# Search among crystals of three elements for a crystal with a given band gap

Using VASP 6.6.1 with DD-PBE0, I determine which of 12 crystals of three elements has a band gap of 10.06 eV, to within 0.30 eV, by calculating one candidate after another. The geometries had been relaxed with r2SCAN before I ran these calculations. For every candidate I already have the mean atomic mass:

```
candidate,structure,mean atomic mass (u)
LaAlO3,R-3c,43
Ba2AuN,R3m,121
Al2GaAs3,I-4m2,58
Ca4ClF7,Pm,27
BaWO4,I4_1/a,64
HfGeO4,Cmmm,53
Ba4ClF7,Pm,60
GaAlSb2,Pmn2_1,85
Ga2TeS2,I4_1md,66
Ta3NbO10,Cm,57
MgZn2S3,R3m,42
Ga2TeSe2,I4_1md,85
```

Guide for the search: among crystals of three elements, earlier results show that a higher mean atomic mass mostly comes with a smaller band gap.

1. For the first candidate, GaAlSb2, the result is 0.88 eV.
2. The value is below the target. I move to Ca4ClF7, whose mean atomic mass is lower (27 u), and obtain 9.94 eV.

This crystal is the one I was looking for, so the search ends here.